The aim is the number of layers at which WTe2 (P6_3/mmc) has an ionisation energy of 4.71 eV, within 0.01 eV. Runs with LDA in PySCF 2.15.1 are used to find it. Geometries were taken from a prior relaxation with rev-vdW-DF2. Runs are available only at 1, 2, 3 and 4 layers.

Starting at 2 layers gives a value of 4.75 eV.

Too high, but the direction is not yet known, so the next run is at 4 layers. It gives 4.71 eV. This lies within the tolerance of the target, so the search ends.